Search for Y2GaInO6 (P-6m2): at what biaxial strain in the (0001) plane is the volume per atom equal to 13.494 Å³, within 0.020 Å³? Each run is a MACE-MPA-0 calculation in MACE. Runs are available only at -2, -1, 0, +1 and +2 %.

The first run is at 0 %. It gives 13.734 Å³. The value so far is too high. Since stretching a crystal usually gives it more volume, the next setting is −1 %. It gives 13.613 Å³. A straight line through the two latest runs meets the target at about −2.0 %. At −2 %, the nearest setting, the run gives 13.491 Å³. This is within the tolerance. The search ends.